# Finding the biaxial strain in the (001) plane that gives CuBC4N4 (P-43m) the birefringence I want

The question is at which biaxial strain in the (001) plane the birefringence of CuBC4N4 (P-43m) reaches 0.0165, within 0.0020, and LDA calculations in VASP are used to find it. The geometries used here come from an earlier relaxation with r2SCAN. The calculations can only be done at -2.4, -1.6, -0.8 and 0 %, not at values in between.

At −2.4 %, the first result is 0.0479.
The first run used the setting at the very end of the range, and its result was too high, so the search continued with the settings on the only side left, beginning with −1.6 %. It gave 0.0318.
From a straight line through the last two runs, the target should be met at around −0.84 %. The closest setting is −0.8 %, and it gives 0.0160.
That falls within the tolerance, so no further runs are needed.